# Progress report: searching crystals of three elements for a chosen volume per atom

Among 12 crystals of three elements, we want one with a volume per atom of 18.9 Å³, accepting a deviation of up to 0.1 Å³. The candidates are run one by one with RPBE in Quantum ESPRESSO 7.5.

To guide the choice, the table gives the mean atomic mass of every candidate, which we already have.

```
candidate                  mean atomic mass (u)
AlCuRu (half-Heusler)                        64
HfGeN2 (P4/mmm)                              70
SrSnO3 (cubic perovskite)                    51
ScInN2 (P4/mmm)                              47
Ti4CN3 (Pm-3m)                               31
VCrSi2 (P2_1)                                40
Al2CuRh (P4/mmm)                             55
NiSiGe (half-Heusler)                        53
Zr2TeN (Pmm2)                                81
AlIn3N4 (P3m1)                               53
Al2RhRu (P4/mmm)                             64
ScGaN2 (P3m1)                                36
```

We let earlier results guide the search. For crystals of three elements, those with a higher mean atomic mass have mostly shown a larger volume per atom. A first run for AlCuRu yields 15.5 Å³. The result is below the target, which points to a crystal with a higher mean atomic mass. Next is Zr2TeN (81 u), giving 18.9 Å³. This is within the tolerance, so this crystal is the one sought.